**The pressure at which Mg2Sn (antifluorite) attains a specified mean nearest-neighbour distance**

This brief records a search for the pressure that brings the mean nearest-neighbour distance of Mg2Sn (antifluorite) to 2.887 Å, to within 0.003 Å, using PBEsol as implemented in SIESTA 5.4.2. The admissible settings are limited to 0, 1, 2 and 3 GPa.

At 1 GPa, the initial calculation yields 2.906 Å. At this stage the result is too high. It is known that pressure usually brings the atoms closer together. The search therefore moves to 2 GPa, where the value is 2.887 Å. The target is thereby reached within the tolerance, which ends the search after a total of two runs.